Which of these 12 crystals of space group P3m1 that contain nitrogen has an elastic constant C33 of 131.4 GPa, to within 10.0 GPa? To find out, we calculate the elastic constant C33 for one candidate at a time, using PBEsol in the unnamed code. The following table gives one value per candidate: its formation energy, as found in earlier calculations.

| candidate | formation energy (eV/atom) |
|---|---|
| ZrHfNbN3 | −1.6692 |
| Al2Ga4P3N3 | −0.4585 |
| ZrHfTiN3 | −1.8836 |
| MgTiN2 | −1.2906 |
| Ti3TaAl2N2 | −1.1714 |
| Ti3NbAl2N2 | −1.1839 |
| Al5GaP3N3 | −0.6762 |
| Hf2NbC2N | −1.1500 |
| HfTi2CN2 | −1.5791 |
| Ti3VAl2N2 | −1.1898 |
| MgGeAsN | −0.3563 |
| ZrNb2CN2 | −1.1870 |

Among crystals of space group P3m1 that contain nitrogen, a higher formation energy mostly goes together with a lower elastic constant C33, as earlier results show. This gives us a useful hint for choosing the next candidate.

The first candidate is ZrNb2CN2. Its elastic constant C33 comes out as 462.6 GPa. To bring the value down, a crystal with a higher formation energy is needed. MgGeAsN, with a formation energy of −0.3563 eV/atom, gives 130.1 GPa. This matches the target of 131.4 GPa, so this crystal is the one we were looking for. The search took two runs.